## Biaxial strain in the (100) plane needed to reach a target minimum direct gap for Mg2SiSnAs4 (I-4)

Sought here is the biaxial strain in the (100) plane that gives Mg2SiSnAs4 (I-4) a minimum direct gap of 0.97 eV within 0.01 eV. The values come from BLYP+D3(BJ) in SIESTA 5.4.2. Before the calculations, each structure was relaxed with HSE06. Runs are possible only at -2, -1, 0, +1 and +2 %.

Starting at 0 % yields 1.15 eV.

One point cannot show which way lowers the value, so a second run is made at +2 %: 0.97 eV.

The target of 0.97 eV is met within the tolerance, and the search is complete after two runs.